Finding the share of In replaced by Al that gives GaInN2 (R-3m) a chosen lattice parameter a

At what share of In replaced by Al does the lattice parameter a of GaInN2 (R-3m) reach 5.36 Å, within 0.02 Å? Calculations with r2SCAN+D3(BJ) in the unnamed plane-wave code answer this. Runs are possible only at 0, 33.3, 66.7 and 100 %.

At 100 %, the result is 5.04 Å. The result is too low, and the first run sat at the edge of the range. So only one direction is left. Running 66.7 % gives 5.19 Å. A linear estimate from the last two points gives about 29 %. We run the closest available setting, 33.3 %, and get 5.32 Å. The last step went the right way, but not far enough. We go further, to 0 %, and get 5.42 Å. 0 % and 33.3 % are neighbours, and the target of 5.36 Å falls between their results. Neither is close enough. The better of the two is 33.3 %, at 5.32 Å. Between them, a straight line crosses 5.36 Å at about 20 %.